Which of 13 crystals of three elements has a maximum atomic spin moment of 2.05 μB, within 0.20 μB? The maximum atomic spin moment is calculated for one candidate at a time, with PBE+U in VASP. The volume per atom of every candidate is known from earlier calculations. We list them below.

| candidate | structure | volume per atom (Å³) |
|---|---|---|
| KCr2F7 | Cmmm | 13.64 |
| Eu3Tl4Si6 | P-3m1 | 26.00 |
| Tl3CoF6 | I4/mmm | 19.00 |
| EuGe2P2 | P4_2mc | 23.67 |
| Gd3Al10Ga2 | Imm2 | 20.29 |
| VNO5 | P4/n | 13.24 |
| GdTiSb3 | Pbcm | 25.39 |
| Fe4GeO7 | P3 | 11.29 |
| Li2MnF6 | P-3m1 | 10.75 |
| Gd3AuB4 | Immm | 16.98 |
| V4Sb2O9 | Pbam | 14.20 |
| CaNi2F8 | I422 | 13.38 |
| Ba2Mn2O5 | Ima2 | 15.51 |

We choose candidates using a trend in earlier results for crystals of three elements. In these, the maximum atomic spin moment is mostly larger when the volume per atom is larger.

The first candidate is CaNi2F8. Its maximum atomic spin moment comes out at 1.13 μB. The result is below the target. The next choice is Ba2Mn2O5, with a larger volume per atom of 15.51 Å³. It gives 4.11 μB. The last two results, on a straight line, put the target near 14.04 Å³ in volume per atom. The nearest remaining candidate, V4Sb2O9 (14.20 Å³), gives 1.91 μB. The result is close enough to the target of 2.05 μB. This crystal is the answer, found after three runs.